The aim was to find which of 13 crystals of three elements had an effective electron mass of 0.42 mₑ, within 0.01 mₑ. The effective electron mass was calculated with MGGAC in VASP, one candidate at a time. Before these calculations, all structures had been relaxed using r2SCAN. The following table gives the band gap of the candidates, as found in earlier calculations.

```
candidate	band gap (eV)
ZnSiN2 (R-3m)	3.38
GaAgO2 (P3m1)	1.08
Mg2VO3 (Immm)	2.44
CuInS2 (P-4m2)	0.62
YCuS2 (P-4m2)	1.81
Al5InP6 (P3m1)	2.16
CaMg3C8 (Immm)	2.71
Mg4BeSe5 (I-4)	4.25
CaIn2O4 (spinel)	2.93
PtSnO4 (P2/m)	0.91
Cd5Se4S (R3m)	1.76
Zn4BeSe5 (I-4)	3.21
BeCd4Se5 (I-4)	2.23
```

The choice of candidates followed earlier results for crystals of three elements, in which a larger band gap mostly came with a larger effective electron mass.

The search started with CaIn2O4, for which the result was 0.32 mₑ. Since the value was below the target, the search moved to a larger band gap with Mg4BeSe5, at 4.25 eV, which gave 0.42 mₑ. This crystal met the tolerance, and the search stopped after two runs.